Search for a target Young's modulus among crystals of four elements

Using MACE-MPA-0 in MACE, the Young's modulus of 11 crystals of four elements is calculated one candidate at a time until one lies within 6.00 GPa of 134.18 GPa.

The volume per atom of each candidate, known from earlier calculations, is listed below.

| candidate | structure | volume per atom (Å³) |
|---|---|---|
| Y3Al3NiPd2 | P-6 | 19.81 |
| Al3PdPt3Ge | P1 | 14.87 |
| TiNbPb2O6 | Pmm2 | 13.68 |
| YAl3P2N2 | Cm | 16.82 |
| KLaTi2O6 | P4/mmm | 12.21 |
| Cd2MoSiO6 | Fm-3m | 11.15 |
| Co2PtRuSi8 | P2/m | 14.33 |
| Ti3Co3SiGe2 | P-6 | 13.54 |
| Li3Al2GaO6 | P31m | 10.60 |
| Na4Mg4SbP3 | Cm | 27.00 |
| BaScSiGe | Amm2 | 27.21 |

Among crystals of four elements, a larger volume per atom has mostly gone with a lower Young's modulus in earlier results, and the search uses this as a guide. The first candidate is KLaTi2O6, with a Young's modulus of 249.24 GPa. This is too high, so a crystal with a larger volume per atom is next: Y3Al3NiPd2, with a volume per atom of 19.81 Å³. It gives 88.26 GPa. A linear estimate from the last two results places the target near a volume per atom of 17.64 Å³. The closest remaining candidate is YAl3P2N2, at 16.82 Å³, with 94.77 GPa. The value is too low, so we turn to Ti3Co3SiGe2, whose volume per atom is smaller at 13.54 Å³. Its result is 190.44 GPa. From a straight line through the two latest results, the target corresponds to a volume per atom of roughly 15.47 Å³. Among the remaining crystals, Al3PdPt3Ge (14.87 Å³) is closest. Its result is 135.13 GPa. The crystal matches the target value 134.18 GPa within the tolerance, which ends the search.